This section determines, by AM05 calculations in Quantum ESPRESSO, the biaxial strain in the (001) plane for which the mean nearest-neighbour distance of YZn (CsCl type) is 3.0404 Å, within 0.0020 Å. Calculations can be carried out only at the following settings: -2, -1, 0, +1 and +2 %.

The initial run is made at 0 % and gives 3.0523 Å. At this stage the result was too high. It is known that stretching a crystal usually moves its atoms apart. Accordingly, the search moved to -2 %, where the calculated value was 3.0320 Å. The straight line through the two most recent points crosses the target at about -1.2 %. A run at -1 %, the nearest available setting, gives 3.0408 Å. As this is within the tolerance of the target value, no further runs were made. The search required three runs.